Exercise: choosing from films with (11-20) faces that contain ruthenium by surface energy

The target was a surface energy of 3.35 J/m², with a tolerance of 0.10 J/m², and the candidates were 11 films with (11-20) faces that contain ruthenium. Each run used SevenNet-l3i5 in SevenNet 0.13.0 and covered a single candidate.

Before the search, we gathered the mean nearest-neighbour distance of each candidate from earlier calculations:

<table>
<tr><th>candidate</th><th>crystal structure</th><th>film</th><th>mean nearest-neighbour distance (Å)</th></tr>
<tr><td>PtRu(11-20)</td><td>WC type</td><td>6.9 Å</td><td>2.597</td></tr>
<tr><td>RuMo(11-20)</td><td>WC type</td><td>9.7 Å</td><td>2.601</td></tr>
<tr><td>Al4CoRu(11-20)</td><td>R-3m</td><td>8.1 Å</td><td>2.408</td></tr>
<tr><td>Ru(11-20)</td><td>hcp</td><td>6.8 Å</td><td>2.656</td></tr>
<tr><td>IrRu(11-20)</td><td>R-3m</td><td>5.4 Å</td><td>2.651</td></tr>
<tr><td>Al4CuRu(11-20)</td><td>R-3m</td><td>4.1 Å</td><td>2.460</td></tr>
<tr><td>Co3Ru4(11-20)</td><td>R-3m</td><td>5.2 Å</td><td>2.304</td></tr>
<tr><td>CoRu(11-20)</td><td>R-3m</td><td>9.0 Å</td><td>2.483</td></tr>
<tr><td>MgRuN2(11-20)</td><td>R3m</td><td>6.5 Å</td><td>1.885</td></tr>
<tr><td>CoRuSi2Sb2(11-20)</td><td>R3m</td><td>4.2 Å</td><td>2.356</td></tr>
<tr><td>TiNbAl2Ru4(11-20)</td><td>R-3m</td><td>8.6 Å</td><td>2.569</td></tr>
</table>

Among films with (11-20) faces that contain ruthenium, earlier results showed that the surface energy was mostly higher where the mean nearest-neighbour distance was larger. The search followed this trend. Starting with PtRu(11-20), we found a surface energy of 1.76 J/m². Since the value was below the target, the search moved to a larger mean nearest-neighbour distance with Ru(11-20), at 2.656 Å, which gave 3.29 J/m². With 3.29 J/m², Ru(11-20) met the target of 3.35 J/m², after two runs.